The task is to find, among 13 crystals that contain zirconium, one whose band gap is 3.754 eV within 0.200 eV. Calculations use HSE06 in VASP, one crystal at a time. Structures were relaxed beforehand with r2SCAN. Already available for all candidates is the mean atomic mass:

| candidate | mean atomic mass (u) |
|---|---|
| Mg2ZrTiO6 (P4/mmm) | 28.4 |
| Zr2HfSnO8 (C222) | 50.6 |
| ZrHf3O8 (Pmmm) | 62.9 |
| ZrHfTi2O8 (Amm2) | 41.1 |
| ZrHfO4 (P4/nbm) | 55.6 |
| Zr4Se3S5 (P1) | 63.5 |
| Zr2SnPb3O9 (Amm2) | 71.1 |
| CaZrAl2O6 (R32) | 28.1 |
| ZrNiO3 (R3c) | 39.6 |
| ZrRhAs (half-Heusler) | 89.7 |
| CaZrPb2O6 (P4mm) | 64.2 |
| ZrPtSi (Pnma) | 104.8 |
| Zr3As4 (I-43d) | 81.9 |

Guide for crystals that contain zirconium, from earlier results: a higher mean atomic mass mostly comes with a smaller band gap.

First: CaZrAl2O6, with a band gap of 5.235 eV. The result exceeds the target, so the search moves to a higher mean atomic mass: ZrHfTi2O8 (41.1 u) yields 3.862 eV. With this result the search is complete: this crystal meets 3.754 eV.